Among 15 crystals of space group Pm, the search is for a crystal with a band gap of 3.33 eV, allowing 0.10 eV. Each candidate's band gap is computed in turn with PBEsol in SIESTA. For each candidate, the formation energy is already known from previous calculations:

| candidate | formation energy (eV/atom) |
|---|---|
| La2LuAlO6 | -3.38 |
| NiPd2PtSi4 | -0.61 |
| Zn4Se3S | -0.67 |
| V4Ni4Si3Ge | -0.58 |
| TaCo3Ni3Mo | -0.22 |
| Ge2SnN4 | -0.06 |
| Hf2V2Si3Ge | -0.56 |
| Ni2PdPtSi3Ge | -0.55 |
| PdPt3TeS3 | -0.28 |
| Cd4Se3S | -0.55 |
| KNaH2O2 | -1.41 |
| TaNbSb2O10 | -1.89 |
| Al3BN4 | -1.45 |
| Si2GeSnO8 | -2.11 |
| CoNi3Si4 | -0.60 |

Previous results for crystals of space group Pm reveal that the formation energy and the band gap tend to move in opposite directions, those with a higher formation energy mostly having a smaller band gap. This helps to narrow the search.

The search starts with Hf2V2Si3Ge, which gives 0.00 eV.

Too low, then. Moving to a lower formation energy leads to Si2GeSnO8 (-2.11 eV/atom), for which the calculation returns 2.09 eV.

A linear estimate from the last two results gives a formation energy of about -3.03 eV/atom. La2LuAlO6 is nearest among those left. Its formation energy is -3.38 eV/atom, and it gives 3.34 eV.

La2LuAlO6, with 3.34 eV, is the crystal sought, found after three runs.